## Tuning the in-plane stress of W7Mo (C2/m) by biaxial strain in the (001) plane

The in-plane stress of W7Mo (C2/m) is to be brought to 11.5 GPa, within 1.0 GPa, by choosing the biaxial strain in the (001) plane. The calculations use the unnamed code with r2SCAN. Calculations can be done at -2.4, -1.2, +1.2 and +2.4 % and at no other setting.

The search begins at +1.2 %, with a result of 6.4 GPa. It is known that more stretching needs more tensile stress. With the current value too low, the search continues at +2.4 %, which yields 12.1 GPa. This is within the tolerance, and the search ends.